The question is at which biaxial strain in the (001) plane the mean nearest-neighbour distance of LiLaW2O8 (I-4) reaches 1.9044 Å, within 0.0006 Å. Calculations with PET-OMAD-S in UPET provide the answer. Only the settings -3, -2, -1 and 0 % can be examined, as the runs are restricted to these values.

The value obtained at 0 %, the starting point, is 1.9096 Å. It is known that stretching a crystal usually moves its atoms apart. As the result so far was too high, the search continued with -1 %, yielding 1.9095 Å. The last step went in the right direction but not far enough, so the next calculation is made further on, at -2 %. It gives 1.9042 Å. This lies within the tolerance, and the search ended there.